Target: bulk modulus of 68 GPa, tolerance 3 GPa, among 9 crystals of space group Pm-3m. Bulk modulus is computed per candidate, using LDA in CP2K. For each candidate, volume per atom is already known from earlier calculations:

| candidate | volume per atom (Å³) |
|---|---|
| SnPb3Se4 | 26.6 |
| S | 16.1 |
| Sn | 27.0 |
| SnPb3Te4 | 31.6 |
| Hg3NF3 | 15.2 |
| Ca3ZnO4 | 12.3 |
| ScAl3N4 | 8.9 |
| Ca3AsI3 | 32.1 |
| Bi | 32.8 |

For crystals of space group Pm-3m, a larger volume per atom has mostly gone with a lower bulk modulus in earlier results. That trend steers the selection.

Run 1, SnPb3Te4: 49 GPa. The result is below target, so Sn, with a smaller volume per atom of 27.0 Å³, is next. It gives 57 GPa. Result too low. Next candidate SnPb3Se4, volume per atom 26.6 Å³, smaller than before. Result 61 GPa. This lies below the target. A crystal with a smaller volume per atom is tried next: S, at 16.1 Å³. The result is 102 GPa. After four runs, the search stops here. The trend in the results and the search rule place the wanted volume per atom between 16.1 Å³ and 26.6 Å³, and no untried crystal has a value there. The nearest was SnPb3Se4's, at 61 GPa.